# Choice of strain along [010] under uniaxial stress for a target volume per atom in ScAlGaInO6 (Cm)

The task in this entry is to find the strain along [010] under uniaxial stress at which the volume per atom of ScAlGaInO6 (Cm) comes to 12.01 Å³, with a tolerance of 0.01 Å³. I use PBE in CP2K. For this question I am restricted to runs at -1.5, 0, +1.5 and +3 %.

The first run, at 0 %, gives 11.82 Å³. The value so far is too low. Since stretching a crystal usually gives it more volume, I move to +1.5 %, which gives 11.92 Å³.

A linear estimate from the last two runs puts the target near +2.9 %. I run at +3 %, the closest available setting, and get 12.01 Å³. This result lies close enough to 12.01 Å³, and the search ends after three runs.